Search over strain along [1-100] under uniaxial stress for a given volume per atom of MoN (NiAs type)

This section determines, by PBE calculations in Quantum ESPRESSO, the strain along [1-100] under uniaxial stress that brings the volume per atom of MoN (NiAs type) to 9.989 Å³ with a tolerance of 0.010 Å³. Only the settings -2, -1, 0, +1 and +2 % are available for these runs.

The search begins at 0 %, where the value is 10.045 Å³.

The value so far is too high. Since stretching a crystal usually gives it more volume, the next setting lies on the side this indicates, and −2 % gives 9.940 Å³.

A straight line through the last two runs reaches the target at about −1.1 %. The nearest available setting is −1 %, which gives 9.993 Å³.

This falls within tolerance, so the search is complete after three runs.